### Screening zirconium vacancies for a given defect formation energy

This section searches 12 zirconium vacancies for a defect formation energy of 16.0 eV, with a tolerance of 0.6 eV. The defect formation energy of each candidate is computed in turn with VASP 6.6.1 at the PBE level. The table below lists the outward shift of the neighbours of each candidate, taken from earlier calculations.

| candidate | crystal structure | defect | mean outward shift of neighbours (Å) |
|---|---|---|---|
| ZrNi2 | cubic Laves | Zr vacancy, cell of 23 atoms | -0.070 |
| Sr2ZrSnO6 | I4/m | Zr vacancy, cell of 39 atoms | 0.122 |
| ZrHf2CN2 | P-3m1 | Zr vacancy, cell of 23 atoms | 0.094 |
| Zr3NbC4 | R-3m | Zr vacancy (site 1 of 2), cell of 31 atoms | 0.080 |
| Zr4MoC5 | R-3m | Zr vacancy (site 1 of 2), cell of 29 atoms | 0.084 |
| Zr5Bi3As | P6_3/mcm | Zr vacancy (8-fold site), cell of 35 atoms | -0.088 |
| Zr2CN | P-3m1 | Zr vacancy (next to 3 C and 3 N), cell of 35 atoms | 0.142 |
| Zr3HfO8 | I-42m | Zr vacancy (site 1 of 2), cell of 23 atoms | 0.201 |
| Zr2SiGeO8 | Cmm2 | Zr vacancy (site 2 of 2), cell of 23 atoms | 0.117 |
| Zr2HfGeS8 | P-42m | Zr vacancy, cell of 23 atoms | 0.077 |
| ZrTiN2 | R-3m | Zr vacancy, cell of 27 atoms | 0.042 |
| ZrTiH2 | Pmmm | Zr vacancy, cell of 31 atoms | -0.188 |

The choice was guided by earlier results for zirconium vacancies, in which a larger outward shift of the neighbours mostly comes with a higher defect formation energy.

The first calculation is for the Zr vacancy in Zr2CN and gives 5.9 eV. Too low a value calls for a larger outward shift of the neighbours. The next candidate, the Zr vacancy in Zr3HfO8 with 0.201 Å, gives 16.0 eV. The search ends here, as this crystal fits the target. In total, two runs were made.